This search asks which of 14 crystals that contain aluminium has a formation energy of −1.344 eV/atom, within 0.100 eV/atom. We calculate the formation energy with SevenNet-0 in SevenNet, one candidate at a time. Each candidate already has a volume per atom from earlier calculations. The table collects these values.

| candidate | structure | volume per atom (Å³) |
|---|---|---|
| AlGaIn2N4 | Ama2 | 13.5 |
| Al3GaIn4N8 | Pm | 13.4 |
| La4AlCuO8 | C2/m | 13.9 |
| BaAl4 | I4/mmm | 23.9 |
| LaAl3Au | I4mm | 21.1 |
| Al4Ni3Pd | P4/mmm | 12.7 |
| LaTiAlGeO6 | F-43m | 11.3 |
| Li2Al2Si3GeO12 | P1 | 10.3 |
| Y3AlIn2N6 | P3m1 | 16.5 |
| Al3InAs2P2 | Pm | 23.3 |
| Al3CuAs2Se2 | P-4m2 | 22.8 |
| Al4Sb3As | P-43m | 28.4 |
| LiAlPb2O6 | Pmm2 | 14.0 |
| Al2InN3 | Cmc2_1 | 12.1 |

Earlier results for crystals that contain aluminium show that those with a larger volume per atom mostly have a higher formation energy. This guides the choice among the candidates.

1. LaTiAlGeO6 comes first and gives a formation energy of −2.679 eV/atom.
2. Too low, so we choose LaAl3Au, whose volume per atom is larger at 21.1 Å³. Its result is −0.672 eV/atom.
3. The last two results, joined by a straight line, point to a volume per atom of about 17.8 Å³. Of the candidates left, Y3AlIn2N6 lies closest with 16.5 Å³. It gives −0.897 eV/atom.
4. Since the value is too high, we move to a smaller volume per atom and calculate LiAlPb2O6 (14.0 Å³), which yields −1.329 eV/atom.

This crystal reaches the target of −1.344 eV/atom within the tolerance, and the search stops.